Determination of the strain along [010] under uniaxial stress at which Li2NbBiO6 (Amm2) attains a specified uniaxial stress

A value of the strain along [010] under uniaxial stress is sought for which Li2NbBiO6 (Amm2) has a uniaxial stress of 1.7 GPa, within 0.2 GPa. The uniaxial stress is calculated with PBEsol using CP2K 2026.2. The available settings are restricted to -3, -1.5, +1.5 and +3 %.

Starting at -3 %, the calculation yields -2.6 GPa. A value that is too low has been obtained up to this point. Given that more stretching needs more tensile stress, the next run is made at -1.5 %. The result is -1.2 GPa. From a straight line through the two latest points, the target is expected at about +1.6 %. A run at +1.5 %, the nearest possible setting, gives 1.1 GPa. The change was in the right direction but too small. A run further on, at +3 %, gives 2.1 GPa. Although the target of 1.7 GPa lies between the results for the adjacent settings +1.5 % and +3 %, both results are outside the tolerance, and the search is closed without a match. The closest value, 2.1 GPa, is obtained at +3 %. Interpolating linearly between the two results gives about +2.4 % for the target.

A complete record of the runs, arranged in the order of execution, is given in the table below.

\begin{tabular}{lr}
\hline
strain (\%) & uniaxial stress (GPa) \\
\hline
-3 & -2.6 \\
-1.5 & -1.2 \\
1.5 & 1.1 \\
3 & 2.1 \\
\hline
\end{tabular}